### Search over strain along [1-100] under uniaxial stress for the mean nearest-neighbour distance of CoCu5Ag2 (P3m1)

Target: mean nearest-neighbour distance of CoCu5Ag2 (P3m1) at 2.555 Å ± 0.001 Å. Variable: strain along [1-100] under uniaxial stress. Method PET-OMat-S, program UPET 0.3.1. Runs are available only at -2.25, -1.5, -0.75 and 0 %.

Run 1, at 0 %: 2.566 Å. -1.5 % was chosen next because stretching a crystal usually moves its atoms apart and the value so far is too high. It gives 2.559 Å. A line through the last two results gives about -2.36 %. Nearest setting is -2.25 %, result 2.555 Å. The result is close enough to 2.555 Å. Search ends.

All runs described above, in the order they were made:

```
strain (%)  mean nearest-neighbour distance (Å)
0                                         2.566
-1.5                                      2.559
-2.25                                     2.555
```